There are 14 candidates, all crystals that contain beryllium. The goal is a band gap of 1.549 eV, with a tolerance of 0.300 eV. Calculations use PBE in GPAW 26.7.0, one crystal at a time. These calculations start from structures relaxed with r2SCAN. The table below gives the known mean atomic mass of each candidate.

| candidate | structure | mean atomic mass (u) |
|---|---|---|
| Sc2BeP2S | P-6m2 | 32.16 |
| BeGeTeC | I2_12_12_1 | 55.31 |
| Be4Se3S | P-43m | 38.13 |
| Mg3Be3Cd2S8 | Cmm2 | 36.33 |
| BeSnTeC | I2_12_12_1 | 66.83 |
| Be2C | antifluorite | 10.01 |
| BeO | P4_2/mnm | 12.51 |
| BeF2 | P3_121 | 15.67 |
| Mg3Zn2BeCd2S8 | Cmm2 | 43.37 |
| Zn3Be2HgS6 | P3m1 | 50.59 |
| BeAl2P2S | P-6m2 | 26.16 |
| ZnBe2F6 | C222 | 21.93 |
| BeS | P4_2/mnm | 20.54 |
| Mg3ZnBe2Cd2S8 | P2 | 39.85 |

The choice is guided by earlier results for crystals that contain beryllium. There, a higher mean atomic mass usually means a smaller band gap. Candidate one is BeGeTeC. Result: 0.000 eV. The value lies below the target. A candidate with a lower mean atomic mass is needed. Mg3Zn2BeCd2S8, at 43.37 u, gives 2.401 eV. Fitting a straight line to the last two points gives a mean atomic mass of about 47.61 u. Zn3Be2HgS6, at 50.59 u, is the nearest match left. It yields 0.970 eV. The search ends without a match. Based on the results so far and the rule that guided the search, the wanted crystal should have a mean atomic mass between 43.37 u and 50.59 u. No untried candidate falls in that range. The closest result was that of Zn3Be2HgS6, at 0.970 eV.